# Finding the pressure that gives MgTiO3 (P4mm) a chosen band gap

The question is which pressure brings the band gap of MgTiO3 (P4mm) to 4.700 eV, within 0.010 eV. Runs with HSE06 in VASP are used to find it. Before these calculations, all structures were relaxed with r2SCAN. Each calculation must use one of the settings 0, 2.5, 5 and 10 GPa. Settings outside this list are not available.

The search begins at 0 GPa, which gives 4.731 eV. The first run was made at an extreme setting. Its result was too high. This left only the settings on one side as candidates. The next choice was 2.5 GPa, which gave 4.694 eV.

The target was 4.700 eV, and this result lies within the tolerance. The search therefore ends. Interpolation between the calculated points gives about 2.09 GPa for exactly 4.700 eV.